# Biaxial strain in the (0001) plane needed for a given band gap in Zn2SeS (P3m1)

This entry records a search for the biaxial strain in the (0001) plane at which Zn2SeS (P3m1) attains a band gap of 1.351 eV to within 0.010 eV, using PBEsol in GPAW. For this question the available runs cover -4.5, -3, -1.5 and 0 % only.

A first calculation at 0 % returns 1.400 eV. Too high at the extreme setting, so the next run moves inward. At -1.5 % the result is 1.384 eV. By a linear estimate from the last two runs, the target should lie near -4.6 %. Using the closest available setting, -4.5 %, gives 1.219 eV. With the target bracketed by the runs at -4.5 % and -1.5 %, a setting in between, -3 %, is chosen, and it yields 1.328 eV. No available setting reaches the target of 1.351 eV within the tolerance. It falls between the results of the neighbours -3 % and -1.5 %, of which -3 %, with 1.328 eV, is the closer. Joining the two results with a straight line puts the target at approximately -2.4 %.